This section determines, by SevenNet-l3i5 calculations in SevenNet 0.13.0, the biaxial strain in the (11-20) plane for which the in-plane stress of Mg4Ta2O9 (P-3c1) is -2.445 GPa, within 0.500 GPa. Results may be obtained at -2, -1, +1 and +2 %, but not at intermediate or other settings.

Starting at -2 %, the calculation gives -5.536 GPa. At this stage the result was too low. It is known that more stretching needs more tensile stress. Accordingly, the search moved to -1 %, where the calculated value was -2.697 GPa. This satisfies the tolerance. In total the search comprised two runs.